Calculations with PET-MAD-S 1.6 (UPET) are used to find the biaxial strain in the (001) plane that brings the volume per atom of HfO2 (Pnma) to 9.779 Å³, within 0.030 Å³. Calculations are available only at the following settings: -2.4, -1.2, 0, +1.2 and +2.4 %.

Starting at 0 %, the calculation returns 9.916 Å³. The result so far is too high. Given that stretching a crystal usually gives it more volume, -1.2 % is chosen next and yields 9.779 Å³. This lies within the tolerance, and the search ends.